The search covers 11 crystals that contain silver and seeks a mean nearest-neighbour distance of 2.387 Å, within 0.020 Å. The mean nearest-neighbour distance of each candidate is calculated separately with SCAN in GPAW. The candidates and their known mean atomic mass are listed in the table below.

| candidate | mean atomic mass (u) |
|---|---|
| Cs2AgSbCl6 (Fm-3m) | 71 |
| YAg3B (Pm-3m) | 85 |
| ZnAg2Ge (Heusler) | 88 |
| ScAgTeS (Pmm2) | 78 |
| AgF (rock salt) | 63 |
| InAg3 (Cu3Au type) | 110 |
| AlAg (CsCl type) | 67 |
| TiAlAgIr (F-43m) | 94 |
| MgAg (CsCl type) | 66 |
| Li2NbAgS4 (P-42m) | 43 |
| CdAg (CsCl type) | 110 |

The choice of candidates is guided by earlier results for crystals that contain silver, in which a higher mean atomic mass mostly coincides with a larger mean nearest-neighbour distance.

The first candidate is CdAg, with a mean nearest-neighbour distance of 2.879 Å.

The result lies above the target. The search therefore moves to AgF, whose mean atomic mass is lower at 63 u, and obtains 2.457 Å.

To bring the value down, the next candidate is Li2NbAgS4, with a lower mean atomic mass of 43 u. Its result is 2.376 Å.

This crystal matches the target 2.387 Å, so the search stops here after three runs.